## Determination of the biaxial strain in the (0001) plane at which SiGe (R3m) attains a specified mean nearest-neighbour distance

A value of the biaxial strain in the (0001) plane is sought for which SiGe (R3m) has a mean nearest-neighbour distance of 2.3947 Å, within 0.0010 Å. The mean nearest-neighbour distance is calculated with PET-MAD-S 1.6 using UPET 0.3.1. The available settings are restricted to 0, +0.8, +1.6 and +2.4 %.

Starting at +0.8 %, the calculation yields 2.3909 Å. A value that is too low has been obtained up to this point. Given that stretching a crystal usually moves its atoms apart, the next run is made at +2.4 %. The result is 2.4047 Å.

A linear estimate from the last two results places the target near +1.24 %. The closest setting available is +1.6 %, which yields 2.3977 Å. The search ends without a suitable setting. The neighbouring settings +0.8 % and +1.6 % give results on either side of the target, 2.3947 Å, and both lie outside the tolerance. The nearest result, 2.3977 Å, belongs to +1.6 %. Linear interpolation places the target at about +1.25 %.